# Share of Al replaced by Sc and the median optical transition energy of AlAgO2 (R-3m)

Calculations with r2SCAN+rVV10 in VASP 6.6.1 show at which share of Al replaced by Sc the median optical transition energy of AlAgO2 (R-3m) comes to 5.484 eV, within 0.030 eV. Before these calculations, the structures were relaxed with a different method, r2SCAN. The calculations can be done at 0, 33.3, 66.7 and 100 % only.

First, a run at 100 %. It gives 5.932 eV. The search started from an extreme setting. That run gave a value that was too high. All remaining settings therefore lie on one side. The next choice was 33.3 %, which gave 5.465 eV.

The value falls within the tolerance. The search took two runs in all. Between the runs, the value should equal 5.484 eV at about 36.0 %.